Selecting a crystal from crystals that contain magnesium by its elastic constant C44

In this protocol the elastic constant C44 of 13 crystals that contain magnesium is calculated one crystal after the other with PBE in the unnamed plane-wave code until one of them reaches 53.25 GPa within 3.00 GPa. The following table lists the volume per atom of each candidate, as known from earlier calculations.

```
candidate	structure	volume per atom (Å³)
MgTl2As2	R-3m	27.8
LaMgTl	P-62m	29.0
Mg3SnO	Pm-3m	16.9
Mg6Si2B	P-62m	17.8
Li2MgSb	P4/mmm	19.7
Mg3Te2Se	P3m1	31.8
Mg2TiSiO6	R3	9.8
MgO	zinc blende	12.3
MgS	rock salt	17.9
LiMgC12	P6/mmm	8.8
Mg2HfSiO6	R3	10.3
MgZn2CdTe4	P-4m2	32.4
MgSiN2	P3m1	11.1
```

Among crystals that contain magnesium, a larger volume per atom has in earlier results mostly gone together with a lower elastic constant C44. The search uses this to decide which candidate to try.

As the first candidate we take Li2MgSb. Its elastic constant C44 comes out at 24.52 GPa.

This is too low, so the next candidate should have a smaller volume per atom. We choose Mg2HfSiO6, whose volume per atom is 10.3 Å³, and obtain 74.67 GPa.

The straight line through the last two results hits the target near 14.3 Å³ in volume per atom. Of the crystals left, MgO is nearest, with 12.3 Å³. It comes out at 80.62 GPa.

With MgO the value moved in the wrong direction, so the volume per atom alone does not decide the result. Nevertheless, the search is continued. Since the result lies above the target, we turn to a crystal with a larger volume per atom, namely MgS at 17.9 Å³. It gives 53.94 GPa.

This lies within the tolerance around the target of 53.25 GPa, so this crystal is the one sought, found after four runs.